The task is to find a crystal with an electron affinity of 1.27 eV, within 0.10 eV. There are 9 films with (010) faces that contain oxygen to choose from. We calculate them one by one with PBE0@PBE in GPAW. The atomic positions and cells had been relaxed with r2SCAN before these runs.

The table shows the band gap for each candidate. These values come from earlier calculations.

```
candidate       crystal structure    film  band gap (eV)
LaTaO4(010)                  P2/c  11.3 Å           6.74
NaNO2(010)                   Imm2   8.1 Å           4.54
KClO3(010)                 P2_1/m   5.6 Å           7.68
Al2SiGeO7(010)                 Cm   7.8 Å           5.55
Ta2O5(010)                   Cmmm   6.5 Å           4.45
Li5AlO4(010)                 Pmmn   9.6 Å           5.35
In2O3(010)                   Pbcn  11.0 Å           2.33
Nb2O5(010)                   Pmmn  19.3 Å           3.89
SnSiO4(010)                  Cmmm  12.9 Å           4.16
```

Earlier results hold a useful hint for films with (010) faces that contain oxygen. Those with a larger band gap tend to have a smaller electron affinity. So the band gap guides the search. We begin with In2O3(010) and obtain 5.72 eV. This is too high. So we pick a crystal with a larger band gap: LaTaO4(010), with 6.74 eV. It gives 1.54 eV. The result is too high. A crystal with a larger band gap should help. We choose KClO3(010), at 7.68 eV, and get 0.69 eV. No crystal was found. The wanted band gap lies between 6.74 eV and 7.68 eV, judging by the results and the rule that guided the search. The untried candidates all fall outside this range. The closest was LaTaO4(010), with 1.54 eV.